For NaSr2LaTi4O12 (P-42m), we searched for the biaxial strain in the (001) plane at which the mean nearest-neighbour distance equals 2.095 Å to within 0.001 Å, using revPBE+U as implemented in the unnamed plane-wave code. The setting can take only the values -1.6, -0.8, 0, +0.8 and +1.6 %, and no other values were available for the calculations.

We started at 0 %, which gives 2.107 Å.

Our value is too high. We know that stretching a crystal usually moves its atoms apart, so the next setting to try is -0.8 %, and it yields 2.103 Å.

The linear estimate based on the last two runs is about -2.40 %. At -1.6 %, the nearest setting available, the result is 2.095 Å.

This is within the tolerance of the target, and the search ends here.